### Finding the pressure that gives FeB4 (Pnnm) the wanted change in volume per atom

At which pressure does FeB4 (Pnnm) have a change in volume per atom of −0.86 %? We accept a deviation of 0.10 %. The calculations use r2SCAN in VASP 6.6.1. Only the settings 2.5, 5, 7.5 and 10 GPa can be used for the runs.

At 7.5 GPa, the first run gives −2.53 %. The value is too low. We do not yet know the direction. A second run at 10 GPa gives −3.31 %. We draw a straight line through the last two results. It meets the target at about 2.1 GPa. We run at 2.5 GPa, the closest setting we have, and get −0.88 %. We are close enough to −0.86 % now, so we stop. In total we made three runs.